For Fe8Co7Ni (P4/mmm), the biaxial strain in the (001) plane is sought at which the density equals 8.334 g/cm³ within a tolerance of 0.005 g/cm³. The density is calculated with PET-OMat-S using UPET 0.3.1. Calculations are available only at -3, -2, -1 and 0 %.

At 0 %, the starting point, the calculation gives 8.303 g/cm³. So far the result is too low. It is known that stretching a crystal usually lowers its density. The search therefore moves to -1 %, and the result there is 8.336 g/cm³.

The result meets the target of 8.334 g/cm³ within the tolerance, so the search stops after two runs. If interpolated between the runs, a value of exactly 8.334 g/cm³ is obtained at approximately -0.94 %.